Calculations with PBEsol in the unnamed plane-wave code are used to find the strain along [001] under uniaxial stress at which the density of ZnCdO2 (P4/mmm) equals 7.537 g/cm³ to within 0.006 g/cm³. Within this work, runs are possible at 0, +1.2, +2.4 and +3.6 % and at no other settings.

At 0 %, the first run yields 7.579 g/cm³. It is known that stretching a crystal usually lowers its density. With the present value too high, the next run therefore uses +2.4 %, which yields 7.522 g/cm³. The results at 0 % and +2.4 % lie on either side of the target. A run at +1.2 %, between them, yields 7.553 g/cm³. No setting reaches the target. The neighbouring settings +1.2 % and +2.4 % give results on either side of 7.537 g/cm³, but neither lies within the tolerance. The closer of the two is +2.4 %, with 7.522 g/cm³. A straight line between the two results reaches the target at about +1.8 %.